## Finding a target elastic constant C11 among crystals that contain carbon

I look among 11 crystals that contain carbon for one with an elastic constant C11 of 350.46 GPa, within 10.00 GPa. Each candidate is calculated separately with PET-OMAD-S in UPET 0.3.1.

Before starting, I list the formation energy of the candidates, which earlier calculations have already provided.

```
candidate	structure	formation energy (eV/atom)
Zr2NbCN2	I4mm	-1.417
Ta3VMoC5	R3m	-0.485
SnC	zinc blende	0.756
Ti3VC2N2	R-3m	-1.379
Al4C3	R-3m	-0.096
Hf3TiCN3	P4mm	-1.724
TaW5CN5	P3m1	-0.159
GeSn4C3	P-43m	0.762
AlW4C3	P6_3/mmc	0.091
Hf4Mo2CN5	P-3m1	-1.192
TaC	rock salt	-0.688
```

I choose the candidates using a trend from earlier results: among crystals that contain carbon, the elastic constant C11 is mostly lower where the formation energy is higher.

Starting with Ta3VMoC5, I find 508.76 GPa. Too high. The next candidate should have a higher formation energy, so I pick SnC (0.756 eV/atom), which gives 198.84 GPa. A straight line through the last two results puts the target at a formation energy of about 0.149 eV/atom. Of the candidates left, AlW4C3 comes nearest (0.091 eV/atom), and it gives 356.37 GPa. So this crystal is the one I wanted, and I stop here.